## Finding the biaxial strain in its plane at which HfSnSe2S2 (single layer) reaches a target ionisation energy

To find the biaxial strain in its plane that brings the ionisation energy of HfSnSe2S2 (single layer) to 6.38 eV (tolerance 0.03 eV), we ran a series of HSE06 calculations in VASP. All calculations were performed on structures relaxed beforehand with PBEsol. Only the settings 0, +1.5, +3 and +6 % are accessible in the present set of runs.

Starting from +3 %, we obtain 6.55 eV.

To establish a direction after this too-high value, we calculated at +1.5 %, obtaining 6.40 eV. Since this result is within the tolerance, no further runs were needed. In total, the search took two runs.